## Selecting a crystal from crystals of space group P4/mmm by its density

Which of 9 crystals of space group P4/mmm has a density of 9.955 g/cm³, within 0.300 g/cm³? I calculate the density with vdW-DF3-opt1 in Quantum ESPRESSO 7.5, one candidate at a time.

I start from the known mean atomic mass of the candidates, listed here.

```
candidate  mean atomic mass (u)
InMo3                       101
Nb5Mo3                       94
Al2CuPt3                    117
Ta5Mo3                      149
Ti3In                        65
LaMgNO                       48
Al2Ni3Cu                     49
Al2CuRu3                     70
Nb3In                        98
```

In earlier results for crystals of space group P4/mmm, the density was mostly higher when the mean atomic mass was higher. This guides the search.

For Nb3In, the first candidate, the density comes out as 8.831 g/cm³.

Since this falls short, the next candidate should have a higher mean atomic mass. I choose Al2CuPt3, at 117 u, and get 13.907 g/cm³.

From the last two results, a linear estimate puts the target at a mean atomic mass of about 102 u. Among the remaining crystals, InMo3 is closest with 101 u. It gives 9.915 g/cm³.

This crystal meets the target, and I end the search.